This section seeks, among 11 crystals of space group P-3m1, one whose maximum zone-centre phonon frequency without LO shift is 416.0 cm⁻¹ within 70.0 cm⁻¹. Each candidate is calculated in turn with LDA in the unnamed plane-wave code. Listed in the following table is the mean nearest-neighbour distance of each candidate, as obtained in earlier calculations.

| candidate | mean nearest-neighbour distance (Å) |
|---|---|
| LaYO3 | 2.3130 |
| Cs2PdC2 | 2.1782 |
| InBN2 | 1.5890 |
| Co2RuSi6 | 2.2712 |
| Y2Se3 | 2.7975 |
| Y2O3 | 2.2391 |
| MgBe2N2 | 1.8311 |
| Ta2W | 2.7614 |
| La2O3 | 2.4017 |
| Na2PdC2 | 1.9203 |
| ScInN2 | 2.1303 |

For crystals of space group P-3m1, earlier results indicate that a larger mean nearest-neighbour distance usually comes with a lower maximum zone-centre phonon frequency without LO shift. The search uses this as a guide.

First, Ta2W is calculated, giving a maximum zone-centre phonon frequency without LO shift of 170.8 cm⁻¹. With the value too low, La2O3 follows, having a smaller mean nearest-neighbour distance of 2.4017 Å. It gives 447.3 cm⁻¹. With this result inside the tolerance, the search among crystals ends after two runs.